# Finding the biaxial strain in the (10-10) plane that gives MnS (NiAs type) the wanted density

The question here is what biaxial strain in the (10-10) plane brings the density of MnS (NiAs type) to 5.35 g/cm³, to within 0.01 g/cm³. Calculations with PBEsol in Quantum ESPRESSO answer it. For this check, the available settings are -1, -0.5, 0, +0.5 and +1 %, so the answer has to come from one of those.

First run at 0 %: 5.24 g/cm³.

The value so far is too low. Since stretching a crystal usually lowers its density, the next run goes to −0.5 %, which gives 5.29 g/cm³.

A linear estimate gives about −1.10 %. The closest available setting is −1 %, with 5.35 g/cm³.

Good enough. The search ends here, after three runs in total.